# Finding the share of S replaced by Te that gives Cd4SeS3 (Cm) a chosen lattice parameter c

Task: find the share of S replaced by Te that brings the lattice parameter c of Cd4SeS3 (Cm) to 7.8255 Å. The result may deviate by 0.0300 Å. We compute with Stillinger-Weber in LAMMPS. We can run the calculation at 0, 33.3, 66.7 and 100 %, and at no other setting.

We start at 66.7 %. The result is 7.6433 Å. Too low. A single run cannot show the direction. The next run is at 100 %. It yields 7.8102 Å. This is close enough. The search is complete after two runs.